Search for the strain along [001] under uniaxial stress that brings the band gap of LiBO2 (P2_1/c) to 6.082 eV, within 0.007 eV, using revPBE+D3 calculations in SIESTA. All crystal structures had first been relaxed with PBEsol. Only -2.25, -1.5, -0.75 and 0 % can be run, and nothing else is available.

Starting at -0.75 % gives 5.995 eV. That is below the target. With only one point the direction is unclear, so a second run at -1.5 %, giving 6.051 eV. From a linear estimate the target lies at about -1.92 %. The run at -2.25 %, as near as is available, gives 6.087 eV. Inside the tolerance, so search finished. Total: three runs.